At which biaxial strain in the (0001) plane does the in-plane stress of NiS (R3m) come to 5.002 GPa, within 0.500 GPa? We run PBEsol calculations in VASP to find out. We restrict the search to -2, -1, +1 and +2 %, since the setup allows runs at these settings only.

The first run, at -2 %, gives -5.651 GPa. The last run leaves the value too low. It is known that more stretching needs more tensile stress. Accordingly, the next run takes +1 %, giving 2.468 GPa. Drawing a straight line through the last two results, we expect the target at about +1.9 %. The closest setting we can use is +2 %, which gives 4.680 GPa. The result matches 5.002 GPa within the tolerance, and the search stops after three runs.